On the biaxial strain in the (110) plane required for a given minimum direct gap in MgGa2GeN4 (I-4)

This page records a search for the biaxial strain in the (110) plane that brings the minimum direct gap of MgGa2GeN4 (I-4) to 3.596 eV (tolerance 0.030 eV), using PBE0@PBE as implemented in GPAW. Before these calculations, all structures were relaxed with PBEsol. Only the following settings can be computed: -1.5, 0, +1.5 and +3 %.

Starting at 0 %, the calculation returns 3.910 eV. A second run at -1.5 % is needed to find the direction, since the value so far is too high. It returns 3.982 eV. The previous step increased the distance from the target. A run on the other side, at +3 %, gives 3.293 eV. A linear estimate from the last two results places the target near +1.0 %, so the next run is made at +1.5 %, yielding 3.612 eV. The result is within the tolerance, so no further runs are needed. The search required four runs in total.